**Picking one of the crystals that contain tellurium by its effective hole mass**

This page tracks a search through 12 crystals that contain tellurium for an effective hole mass of 0.089 mₑ within 0.010 mₑ, with each candidate calculated separately in GPAW at the r2SCAN level. The crystal structures used here had been relaxed beforehand with PBEsol. We start from the minimum direct gap of each candidate, which earlier calculations provide, as shown in the following table.

```
candidate         minimum direct gap (eV)
MgGaInTe4 (I-4)                      1.69
HgCdTe2 (P3m1)                       0.34
Mg3Te2Se (P-6m2)                     1.86
Cd3HgTe2Se2 (Pm)                     0.39
YTlTe2 (R-3m)                        1.43
NaGaTe2 (I-42d)                      2.01
Al2HgTe4 (I-4)                       1.66
MgHg2Te3 (P3m1)                      0.36
Zn2HgTeS2 (P3m1)                     0.30
MgCd2Te3 (P3m1)                      1.66
In2HgTe4 (I-4)                       0.97
Na2SnTeO6 (R-3)                      1.77
```

Among crystals that contain tellurium, a larger minimum direct gap has mostly gone together with a larger effective hole mass in earlier results. We use this to choose the next candidate. A first calculation for Cd3HgTe2Se2 gives an effective hole mass of 0.153 mₑ. The target lies below this value. The next crystal should have a smaller minimum direct gap, and HgCdTe2, at 0.34 eV, is chosen. Its result is 0.096 mₑ. Since the result agrees with the target value, 0.089 mₑ, within the tolerance, this is the crystal we wanted.